The target is a Fermi velocity of 3.17 ×10⁵ m/s for MnFeNi2 (Pmmm), within 0.02 ×10⁵ m/s. The corresponding biaxial strain in the (100) plane is located by a sequence of PBE calculations in GPAW 26.7.0. Runs can be performed at -2, -1, 0, +1 and +2 % and at no other settings.

At 0 %, the first calculation yields 3.04 ×10⁵ m/s. As the result is too low and its dependence on the setting is not yet known, a second run follows at -1 %, which yields 2.94 ×10⁵ m/s. A linear estimate from the last two runs gives about +1.3 %. Since +1 % is the nearest available setting, it is used next, yielding 3.11 ×10⁵ m/s. Linear estimation from the last two results places the target near +1.7 %. The closest setting available is +2 %, where the value is 3.17 ×10⁵ m/s. The target, 3.17 ×10⁵ m/s, is thus reached within the tolerance after four runs.